### A hunt through crystals that contain boron for a given maximum zone-centre phonon frequency without LO shift

The search covers 9 crystals that contain boron. The goal is a maximum zone-centre phonon frequency without LO shift of 696 cm⁻¹, within 10 cm⁻¹. One by one, candidates get an r2SCAN+D3(BJ)-ATM calculation in the unnamed plane-wave code.

Earlier calculations give the volume per atom of each candidate. The table lists them.

```
candidate      structure  volume per atom (Å³)
BN           zinc blende                 5.854
BAs          zinc blende                13.557
BP           zinc blende                11.566
ScBN2               R-3m                 8.299
B6Sb5P              P31m                16.644
Al4B4As3PN4        P-6m2                15.569
BSb          zinc blende                17.889
BN              wurtzite                 5.870
InBPN               P3m1                13.768
```

The choice follows a trend seen in earlier results for crystals that contain boron. In these crystals, the maximum zone-centre phonon frequency without LO shift mostly falls as the volume per atom rises. A larger volume per atom usually means a lower maximum zone-centre phonon frequency without LO shift.

The search begins with BN (zinc blende). The calculation gives 1049 cm⁻¹. The result is above the target. We turn to a crystal with a larger volume per atom: InBPN, at 13.768 Å³. Its result is 922 cm⁻¹. Too high. B6Sb5P has a larger volume per atom, namely 16.644 Å³, so it comes next. It gives 696 cm⁻¹. With 696 cm⁻¹, B6Sb5P is close enough. The search ends here.